Target: effective hole mass of 0.732 mₑ, tolerance 0.100 mₑ, among 14 crystals that contain manganese. Effective hole mass is computed per candidate, using PBEsol in VASP.

Band gap of the candidates, from earlier calculations:

| candidate | structure | band gap (eV) |
|---|---|---|
| Mn4ZnCdO8 | F222 | 0.747 |
| Cs2MnH6 | Fm-3m | 2.311 |
| Cs2MnH3F3 | Fmm2 | 1.505 |
| Mn2TeSe | Cm | 0.768 |
| LiMnPO4 | Pnma | 1.966 |
| TiMn2MoO7 | Cm | 0.348 |
| Mn3Se2S | C2/m | 0.358 |
| TiMnB2O6 | R-3 | 0.904 |
| MnO | R-3m | 0.888 |
| MnSe | R-3m | 0.302 |
| MgMnO3 | I4/mcm | 0.377 |
| CsMnSb | P4/nmm | 0.597 |
| MnS | R-3m | 0.350 |
| MnAl4HgSe8 | F-43m | 0.606 |

The choice follows a trend seen before in crystals that contain manganese. A larger band gap there mostly means a larger effective hole mass.

1. First candidate: Cs2MnH3F3. Effective hole mass: 2.627 mₑ.
2. Result too high. Next candidate MnSe, band gap 0.302 eV, smaller than before. Result 0.178 mₑ.
3. Linear estimate: band gap near 0.574 eV. CsMnSb, at 0.597 eV, is nearest among those left and gives 0.803 mₑ.

This crystal meets the target within tolerance. The search stops here.